This workflow looks for the biaxial strain in its plane that brings the band gap of WMoO6 (single layer) to 1.454 eV, with a tolerance of 0.030 eV. The calculations use r2SCAN in VASP 6.6.1. Only the settings -2, -1, 0, +1 and +2 % can be computed.

The search starts at 0 %, where the result is 1.574 eV.
The result lies above the target. With only one run, the direction is not yet known, so the next run is placed at -1 %. It gives 1.433 eV.
This result is within the tolerance, so the search ends here.
From an interpolation between the calculated runs, the value of exactly 1.454 eV corresponds to about -0.85 %.